# Tuning the change in volume per atom of ZrRuBi (P-62m) through the pressure

I wanted to find the pressure at which ZrRuBi (P-62m) has a change in volume per atom of −1.85 % (tolerance 0.20 %), so I ran VASP 6.6.1 with PBEsol at several settings. Of all the settings, only 2, 4, 6 and 8 GPa are open to me for runs.

My first run, at 6 GPa, gave −3.44 %.
This was too low. To see which way the value moves, I ran 2 GPa as well and got −1.23 %.
From a linear estimate based on the last two results, the target should lie near 3.1 GPa. I ran the closest available setting, 4 GPa, and got −2.37 %.
I ended without a setting that works. 2 GPa and 4 GPa are adjacent settings whose results bracket −1.85 %, yet both miss the tolerance. 4 GPa comes closest at −2.37 %, and interpolating linearly puts the target near 3.1 GPa.